# Finding a chosen electron affinity among films with (11-20) faces that contain arsenic

Using VASP with r2SCAN, the electron affinity is calculated for one of 10 films with (11-20) faces that contain arsenic after another, until one comes within 0.04 eV of 3.63 eV.

Here are the candidates together with their band gap, as found in earlier calculations.

```
candidate	crystal structure	film	band gap (eV)
Ga2SbAs(11-20)	P3m1	4.2 Å	1.8
Al2SbAs(11-20)	P3m1	10.4 Å	1.4
AlAs(11-20)	wurtzite	6.0 Å	1.4
Al4SbAsP2(11-20)	R3m	6.1 Å	0.3
Al4SbAs2P(11-20)	P3m1	4.1 Å	2.1
Ga2In2AsN3(11-20)	R3m	7.1 Å	0.6
AlGaSbAs(11-20)	R3m	4.2 Å	1.8
In3AsP2(11-20)	P3m1	8.5 Å	1.5
AlGaInAs3(11-20)	P3m1	6.2 Å	0.7
AlGa2SbAs2(11-20)	P3m1	8.2 Å	1.2
```

As a guide, earlier results show that films with (11-20) faces that contain arsenic with a larger band gap mostly have a smaller electron affinity.

1. The first crystal calculated is Al4SbAsP2(11-20). Its electron affinity is 5.00 eV.
2. To bring the value down, a crystal with a larger band gap is needed. Al4SbAs2P(11-20), with a band gap of 2.1 eV, gives 3.66 eV.

So this is the crystal in question, and the search stops after two runs.